For GaAs (zinc blende), the aim is a volume per atom of 22.56 Å³ within 0.04 Å³, reached by varying the uniaxial strain along x. The runs use PBEsol in the unnamed plane-wave code. Runs can be carried out at -3.91, -2.65, -1.97, -0.48 and 0 %, and at no other setting.

The search begins at 0 %, where the result is 22.65 Å³.

Physical reasoning fixes the next step. The present value is too high, and stretching a crystal usually gives it more volume, so the search continues with -0.48 %, giving 22.54 Å³.

With the result inside the tolerance, the search is complete after two runs.